At which strain along [001] under uniaxial stress does the volume per atom of Ge3SnO8 (Cmmm) come to 10.39 Å³, within 0.01 Å³? Calculations with PBE, run in GPAW, are used to settle this. Calculations are limited to a fixed set of settings, namely -4.5, -3, -1.5 and 0 %.

A first calculation at 0 % yields 10.43 Å³. The latest result is too high. The next setting is taken from the side indicated by the fact that stretching a crystal usually gives it more volume, so the search proceeds to −3 %, where the value is 10.35 Å³. Following a straight line through the previous two runs, the target should lie near −1.5 %. The nearest setting that can be used is −1.5 %, and it yields 10.39 Å³. The value is close enough to the target, and the workflow ends the search at this point.